**Controlling the mean nearest-neighbour distance of Mo (bcc) through the pressure**

A search was made for the pressure at which the mean nearest-neighbour distance of Mo (bcc) equals 2.704 Å to within 0.003 Å, using r2SCAN+rVV10 as implemented in VASP 6.6.1. Only the settings 0, 5, 10 and 20 GPa can be examined, as the runs are restricted to these values.

The first calculation, at 20 GPa, gives 2.669 Å. Because pressure usually brings the atoms closer together, a result that is too low points to the side of the range where 5 GPa lies, and the run at that setting gave 2.710 Å. The results at 5 GPa and 20 GPa bracket the target. A run at 10 GPa, which lies between them, gives 2.696 Å. The search ended without a suitable setting. The target of 2.704 Å lies between the results for the neighbouring settings 5 GPa and 10 GPa, but neither comes within the tolerance. The closer of the two is 5 GPa, with 2.710 Å, and a straight line between the two results reaches the target at about 7.1 GPa.